We're looking among 11 crystals of space group Pm-3m that contain boron for one with an elastic constant C44 of 60 GPa, to within 3 GPa. We work through them one by one, using PET-OMat-S in UPET.

Here is the formation energy of each candidate, from earlier calculations:

```
candidate	formation energy (eV/atom)
SrB6	-0.44
Sc3BBi	-0.56
Sc3InB	-0.39
Sc3SnB	-0.61
YAg3B	0.11
LaB6	-0.55
NdB6	-0.47
YB6	-0.40
La3AlB	-0.02
TiTa3B4	-0.63
La3InB	-0.18
```

For crystals of space group Pm-3m that contain boron, a higher formation energy has mostly gone with a lower elastic constant C44 in earlier results, so that's a useful guide here. First up is TiTa3B4: 91 GPa. The value being too high, the search turns to Sc3InB, which has a higher formation energy (-0.39 eV/atom). Its calculated value is 43 GPa. A straight line through the last two results puts the target at a formation energy of about -0.48 eV/atom. The closest remaining candidate is NdB6, at -0.47 eV/atom, and it gives 61 GPa. So this is the crystal we were looking for.